**Search over strain along [010] under uniaxial stress for a target minimum direct gap of Ge2Bi2Te5 (Cm)**

Goal: a minimum direct gap of 0.32 eV (tolerance 0.01 eV) for Ge2Bi2Te5 (Cm), by adjusting the strain along [010] under uniaxial stress. Method: PBEsol in CP2K. The available settings are limited to -3, -2, -1 and 0 %, and I have no runs at any other value.

I started at 0 % and obtained 0.21 eV. I started at the end of the available range and got a value that was too low. That leaves only the settings on one side, and I continued with -2 %, which gave 0.28 eV. A straight line through the last two runs reaches the target at about -3.1 %. The nearest available setting is -3 %, which gave 0.32 eV. The result lies within the tolerance of the target, so no further runs are needed.